This entry follows a search among 9 films that contain barium for an electron affinity of 2.6 eV, to within 0.1 eV. Each candidate was calculated in turn with PBEsol in GPAW. Structures were relaxed with PBE first, and the properties were then calculated on those fixed structures with a different method.

The band gap of each candidate is known from earlier calculations and listed below.

| candidate | crystal structure | film | band gap (eV) |
|---|---|---|---|
| BaCd2Sb2(10-11) | P-3m1 | 7.5 Å | 0.63 |
| Ba2PbO4(001) | I4/mmm | 20.1 Å | 1.21 |
| BaO(110) | rock salt | 7.9 Å | 1.72 |
| Ba2TiO4(001) | I4/mmm | 6.7 Å | 1.85 |
| BaCl2(110) | fluorite | 15.5 Å | 4.76 |
| Ba2SnO4(001) | I4/mmm | 13.4 Å | 2.31 |
| BaF2(111) | fluorite | 7.2 Å | 6.08 |
| BaAg2S2(11-20) | P-3m1 | 8.8 Å | 0.99 |
| Ba2S3(110) | I4_1md | 4.3 Å | 1.68 |

Within films that contain barium, the band gap and the electron affinity have mostly moved in opposite directions in earlier results: a larger band gap, a smaller electron affinity. That helps decide where to look.

1. The search begins with Ba2PbO4(001), which gives 2.9 eV.
2. The result lies above the target. We therefore moved to a larger band gap and tried Ba2TiO4(001) (1.85 eV), which gives 1.5 eV.
3. A linear estimate from the last two results points to a band gap near 1.35 eV. The closest remaining candidate is Ba2S3(110), at 1.68 eV, which yields 2.6 eV.

That settles it: Ba2S3(110) gives 2.6 eV, close enough to 2.6 eV, after three runs.